Which of 10 crystals of space group Cm that contain iridium has a density of 8.087 g/cm³, within 0.200 g/cm³? The density is calculated for one candidate at a time with PBE in SIESTA 5.4.2. The candidates, with their known mean atomic mass:

| candidate | mean atomic mass (u) |
|---|---|
| La2Ga3Ir2Sb3 | 123.67 |
| IrTeS | 117.29 |
| Al5Ni2CuPtIr | 70.31 |
| Ta2AlCo8Ir | 87.71 |
| ZrTa2Co8Ir | 93.07 |
| Co4Ni2PtIrSi8 | 60.32 |
| Al5Ni2Cu2Ir | 57.16 |
| TiTa2Co8Ir | 89.45 |
| CoNi2IrSi8 | 49.43 |
| Al5Ni2Pt2Ir | 83.47 |

Among crystals of space group Cm that contain iridium, a higher mean atomic mass has mostly gone with a higher density in earlier results. The choice of candidates follows this rule. Starting with TiTa2Co8Ir, the result is 12.110 g/cm³. The value is too high. Al5Ni2Cu2Ir is calculated next, because its mean atomic mass of 57.16 u is lower. The result is 6.730 g/cm³. From the last two results, a linear estimate gives a mean atomic mass of about 65.30 u. The closest candidate left is Co4Ni2PtIrSi8 (60.32 u), which gives 7.835 g/cm³. To raise the result, Al5Ni2CuPtIr, with a higher mean atomic mass of 70.31 u, is calculated next: 8.074 g/cm³. It is thus the crystal sought, found after four runs.